Share of P replaced by As needed to reach a target formation energy in ZnGeP2 (I-42d)

We look for the share of P replaced by As at which the formation energy of ZnGeP2 (I-42d) equals -0.1684 eV/atom, allowing a tolerance of 0.0020 eV/atom. The answer comes from calculations with SevenNet-l3i5 in SevenNet 0.13.0. The runs were limited to 0, 25, 50, 75 and 100 %, and any answer has to be chosen from among these settings.

A first calculation at 75 % yields -0.1856 eV/atom.
This is too low, and with only one run it is not yet clear which way to go. A second run is therefore made at 50 %, giving -0.1958 eV/atom.
Since the last step led away from the target, we try the other side, at 100 %, where the value is -0.1697 eV/atom.
That result is close enough to the target of -0.1684 eV/atom, and no further runs are needed.